The aim is to identify, among 10 crystals of space group P-6m2, one with a transverse speed of sound of 2.0 km/s within 0.1 km/s. The candidates are calculated one after the other with PET-OMat-S in UPET.

For each candidate, the mean nearest-neighbour distance has already been calculated. The values are given below.

```
candidate,mean nearest-neighbour distance (Å)
Co6NiAg,2.483
SrLiAs,2.814
TiTa8AlC6,2.292
Ta2WMoN4,2.204
Hf2W3N5,2.198
AlCo6P4,2.260
RbAl6Au4,2.741
Nb5VN6,2.195
Hf6VSiC4,2.371
MnIn2FeO6,2.027
```

For crystals of space group P-6m2, a larger mean nearest-neighbour distance has mostly been found to go with a lower transverse speed of sound in earlier results, and the choice of the next candidate is guided accordingly.

1. As the first candidate, Hf2W3N5 is taken. Its transverse speed of sound comes out as 3.1 km/s.
2. The value is too high. The next candidate is therefore RbAl6Au4, whose mean nearest-neighbour distance is larger, at 2.741 Å, and for which 2.0 km/s is obtained.

This crystal is therefore the one that was sought, and the search ends.